This study searches 14 crystals of space group I4_1/a for a mean nearest-neighbour distance of 2.109 Å within 0.030 Å. Each candidate is evaluated in turn with r2SCAN as implemented in VASP 6.6.1. The mean atomic mass, already known for every candidate, is listed below.

| candidate | mean atomic mass (u) |
|---|---|
| VInO4 | 38.3 |
| Mn2CdO4 | 40.9 |
| BaMoSe4 | 91.5 |
| In4Au | 131.2 |
| HfV2H4 | 40.6 |
| SrAu2O4 | 77.9 |
| BaMoS4 | 60.3 |
| SrMoSe4 | 83.2 |
| KIO4 | 38.3 |
| CaNi2O4 | 31.6 |
| AgReO4 | 59.7 |
| HfSiO4 | 45.1 |
| CaWO4 | 48.0 |
| SrWO4 | 55.9 |

Among crystals of space group I4_1/a, previous calculations show that a higher mean atomic mass generally accompanies a larger mean nearest-neighbour distance. The selection is informed by this correlation.

1. The initial calculation, for HfSiO4, returns a mean nearest-neighbour distance of 1.729 Å.
2. The result is below the target, so SrAu2O4, with a higher mean atomic mass of 77.9 u, is calculated next and gives 2.098 Å.

The result agrees with 2.109 Å within the tolerance, so this crystal is the one sought.